This search looks for the strain along [111] under uniaxial stress that brings the density of BaSrTi2O6 (Fm-3m) to 5.657 g/cm³, within 0.010 g/cm³, using rigid-ion Morse in LAMMPS. Possible settings: -3, -1.5, 0, +1.5 and +3 % only.

At 0 % the result is 5.552 g/cm³.

Next run: −3 %, chosen because the value is too low and stretching a crystal usually lowers its density. It gives 5.652 g/cm³. The search ends with this run, as the result lies within the tolerance.